At which biaxial strain in the (100) plane does the in-plane stress of SiGe (Pmma) come to 4.221 GPa, within 0.500 GPa? Calculations with r2SCAN+rVV10 in VASP 6.6.1 are used to answer this. Only the settings -2.4, -1.2, +1.2 and +2.4 % were available for the runs.

The first run, at -1.2 %, gives -2.511 GPa. It is known that more stretching needs more tensile stress. With the current value too low, this points to +1.2 %, and the result there is 2.362 GPa. From a linear estimate through the last two runs, the target lies near +2.1 %, so the next run is at +2.4 %, the closest setting available. It gives 4.548 GPa. Here the target of 4.221 GPa is met within the tolerance, after three runs in total.